# Share of Mg replaced by Sb and the distance to the site's neighbours of Mg2PN3 (Cmc2_1)

At which share of Mg replaced by Sb does the distance to the site's neighbours of Mg2PN3 (Cmc2_1) come to 2.544 Å, within 0.009 Å? The question is addressed by calculations with vdW-DF2, carried out in VASP. Calculations are available only at 0, 6.25, 12.5 and 25 %, so the question can be answered only for these settings.

A first calculation is made at 25 % and gives 2.562 Å.

Because the opening run at the extreme end of the range already produced a value above the target, the search could move in one direction only. At 6.25 % the result was 2.465 Å.

The runs at 6.25 % and 25 % fall on either side of the target. A run at 12.5 %, between them, gives 2.516 Å.

The target 2.544 Å falls between the results for 12.5 % and 25 %, which are adjacent settings. Both miss the tolerance. Closest: 25 %, at 2.562 Å. A straight line between the two results crosses the target near 20.1 %.